# Screening crystals that contain niobium for a target formation energy

Which of 12 crystals that contain niobium has a formation energy of -1.362 eV/atom, within 0.100 eV/atom? The candidates are calculated one by one with PBE in Quantum ESPRESSO 7.5.

For all candidates, the mean atomic mass is available beforehand. The values are as follows.

```
candidate	structure	mean atomic mass (u)
Ca2NbAlO6	P4/mmm	29.6
Li3NbFe3O8	R-3m	27.3
ScNbO4	I4_1/a	33.6
LiNbSO	Imm2	37.0
NbIr3	Cu3Au type	167.4
Lu2TaNbSi4O16	P-4m2	41.3
NbW	Cmmm	138.4
TaNbP2	C2	84.0
Hf3NbN4	C2/m	85.6
TiNbN2	Fd-3m	42.2
Nb4BTe2C	P-3m1	81.2
TiTaNbN3	P3m1	60.6
```

For crystals that contain niobium, earlier results indicate that the formation energy is mostly higher where the mean atomic mass is higher. The choice of the next candidate follows this.

Starting with LiNbSO, the calculation gives a formation energy of -1.597 eV/atom.

With the value too low, TiNbN2 is chosen next for its higher mean atomic mass of 42.2 u. Its result is -1.381 eV/atom.

Having reached the target after two runs, the search ends with this crystal.